The question here is which biaxial strain in the (0001) plane brings the mean nearest-neighbour distance of WS2 (P6_3/mmc) to 2.4108 Å, within 0.0010 Å. We answer it with GFN1-xTB calculations in tblite. Results can be obtained for -2, -1, 0, +1 and +2 % and nothing in between.

The search opens at 0 %, with a result of 2.4170 Å. The value so far is too high. Since stretching a crystal usually moves its atoms apart, the next setting to try is -1 %, which gives 2.4109 Å. That is close enough, and the search ends.